Finding the share of O replaced by S that gives Li3AlGa2O6 (C2/m) a chosen formation energy

The share of O replaced by S is varied until the formation energy of Li3AlGa2O6 (C2/m) comes to -1.133 eV/atom, within 0.050 eV/atom. The runs use WC in SIESTA. Runs can only be done at 0, 16.7, 50, 83.3 and 100 %.

A first run at 50 % gives -1.638 eV/atom. That is too low. One run does not show which way to go, so a second run is made at 16.7 %. It gives -2.047 eV/atom.

A linear estimate from the last two runs points to about 91 %. The closest setting on offer is 83.3 %. It gives -1.251 eV/atom. Drawing a straight line through the last two results puts the target near 93 %. The next run is at 100 %, the nearest setting available, and gives -1.125 eV/atom. This result is close enough to the target, so no further run is needed.